Sought is the one among 11 crystals that contain tellurium whose band gap equals 1.24 eV within 0.09 eV. Each candidate is calculated in turn with HSE06 using VASP. With PBEsol, the crystal structures had been relaxed prior to the calculations reported here.

The following table lists the known mean atomic mass of every candidate.

```
candidate	mean atomic mass (u)
HgPbTeSe (P3m1)	154
RbNaTe (half-Heusler)	79
MgZn5Te6 (R3)	93
NaSbTeSe (P3m1)	88
Mg3ZnTe4 (Cm)	81
Ga2Tl2TeSeS2 (Pma2)	102
In2Ag2Te3S (C2)	108
AlCuTe2 (I-42d)	86
Ag6TeO6 (R-3)	67
Cd5TeSe4 (I-4m2)	101
SmBiTe (P4/nmm)	162
```

Among crystals that contain tellurium, a higher mean atomic mass has mostly gone with a smaller band gap in earlier results, and the search uses this as a guide. The first candidate is Ga2Tl2TeSeS2, with a band gap of 0.86 eV. Too low. Moving to a lower mean atomic mass, the next choice is NaSbTeSe (88 u), which yields 0.60 eV. With NaSbTeSe, the result moved away from the target, so factors other than the mean atomic mass play a part. The search goes on. The next candidate, Ag6TeO6, has a lower mean atomic mass (67 u), as the last result was too low. It gives 1.19 eV. With this crystal found, the search is complete after three runs.